# A bulk modulus target and a screen of crystals of space group Fd-3m

Among 9 crystals of space group Fd-3m, which one reaches a bulk modulus of 85.5 GPa, within 8.0 GPa? Candidates are calculated one by one with PET-OMAD-S in UPET.

For each candidate, the volume per atom is available from earlier calculations:

```
candidate,volume per atom (Å³)
LiZn,13.87
TaW,16.51
SnS2,22.91
CsW2N6,16.94
ZrS2,22.57
Ge3As4,22.10
VW,14.39
Ge3N4,9.94
Ge3P4,18.99
```

Earlier results for crystals of space group Fd-3m show that those with a larger volume per atom mostly have a lower bulk modulus, which helps guide the choice.

First up is VW, which gives 230.6 GPa. Since the result is above the target, I picked Ge3As4, with a larger volume per atom of 22.10 Å³, and got 65.9 GPa. Since the result is below the target, I picked Ge3P4, with a smaller volume per atom of 18.99 Å³, and got 85.9 GPa. With that, the search is over, since this crystal meets the target within tolerance.